For ZrTiPb2O6 (P4mm), the strain along [001] under uniaxial stress is to be found at which the density equals 7.662 g/cm³ to within 0.008 g/cm³. The question is answered by calculations with PBE, using VASP. No settings other than -3, -2, -1 and 0 % were considered in the calculations.

First, a run at 0 % is performed, giving 7.561 g/cm³. The next run used -1 %, which gave 7.601 g/cm³. This setting was chosen on the side indicated by physics, since stretching a crystal usually lowers its density and the preceding value was too low.

The direction of the last step was correct, but the step was too small. A run at -3 %, further in the same direction, gives 7.681 g/cm³. The results at -3 % and -1 % bracket the target. A run at -2 %, in between, gives 7.641 g/cm³. No setting met the tolerance. The target 7.662 g/cm³ lies between the results for the neighbouring settings -3 % and -2 %, but neither result falls within the tolerance. The closest result, 7.681 g/cm³, was obtained with -3 %. A linear interpolation between the two results reaches the target at about -2.5 %.